Calculations with PET-OMAD-S, carried out in UPET 0.3.1, are used to find the biaxial strain in the (001) plane that brings the strain normal to the plane of Ta2O5 (Cmmm) to -0.169 %, within 0.020 %. Runs exist for -1.6, -0.8, +0.8 and +1.6 % only.

The search begins at +0.8 %, with a result of -0.079 %. So far the result is too high, and a crystal that is stretched in a plane usually gets thinner across it. The search therefore moves to +1.6 %, which gives -0.157 %. That result meets the target of -0.169 % within the tolerance, so no further runs are needed.